## SiGe2SnO8 (C2/m): determination of the biaxial strain in the (001) plane required for a specified volume per atom

This memo sets out a search for the biaxial strain in the (001) plane giving SiGe2SnO8 (C2/m) a volume per atom of 9.53 Å³ within 0.01 Å³, using r2SCAN calculations in VASP 6.6.1. The settings that can be calculated are -1, -0.5, 0, +0.5 and +1 %. Values in between cannot be run.

At 0 % the result is 9.57 Å³.

With the current result too high, the search moves to −0.5 %, because stretching a crystal usually gives it more volume. The new value is 9.52 Å³.

The value falls within tolerance, which concludes the search after two runs.

Interpolation between the runs suggests that 9.53 Å³ exactly corresponds to about −0.400 %.